# Finding the strain along [0001] under uniaxial stress that gives Mn3Ga2Co6Sn (P-3m1) a chosen density

This section searches for the strain along [0001] under uniaxial stress that gives Mn3Ga2Co6Sn (P-3m1) a density of 9.281 g/cm³, within 0.009 g/cm³, using PBEsol in VASP. Runs are limited to -3.6, -2.4, -1.2 and 0 %, and no other setting can be chosen.

The search begins with a run at 0 %, which gives 9.157 g/cm³.

So far the result is too low, and stretching a crystal usually lowers its density. The search therefore moves to -1.2 %, on the side that corrects this, and obtains 9.218 g/cm³.

A straight line through the last two runs reaches the target at about -2.4 %. The nearest setting available is -2.4 %, which gives 9.281 g/cm³.

Since this is close enough to 9.281 g/cm³, within the tolerance, no further runs are needed. The search took three runs in total.